# Search of crystals of three elements for a set value of minimum direct gap

A minimum direct gap of 1.11 eV, to within 0.10 eV, is sought among 14 crystals of three elements. Each candidate in turn is calculated with PBE+D3(BJ) in the unnamed plane-wave code.

For each candidate, the mean nearest-neighbour distance is already known from previous calculations and is tabulated below.

| candidate | structure | mean nearest-neighbour distance (Å) |
|---|---|---|
| LiBiO2 | P4mm | 2.05 |
| Sn2SeS3 | Cm | 2.61 |
| Zr3Se4S2 | P-3m1 | 2.63 |
| WMoSe4 | P-6m2 | 2.53 |
| LiHO | Cmcm | 1.29 |
| WMoS4 | P-6m2 | 2.40 |
| Bi4SeS5 | Pm | 2.79 |
| NaHO | P4/nmm | 1.43 |
| SiPbO3 | Cmcm | 1.96 |
| PtSnS4 | P2/m | 2.43 |
| GaInSe2 | P-6m2 | 2.56 |
| In8Se7S | Cm | 2.64 |
| Al8Se7S | Cm | 2.43 |
| Sn2SeS3 | Pm | 2.61 |

Among crystals of three elements, a larger mean nearest-neighbour distance has mostly gone with a smaller minimum direct gap in earlier results, and the choice of candidates is guided by this. The search starts with LiBiO2, which gives 1.69 eV. This is too high, so the next candidate has a larger mean nearest-neighbour distance: PtSnS4, with 2.43 Å. It gives 1.10 eV. The search therefore ends here, after two runs, with this crystal as the answer.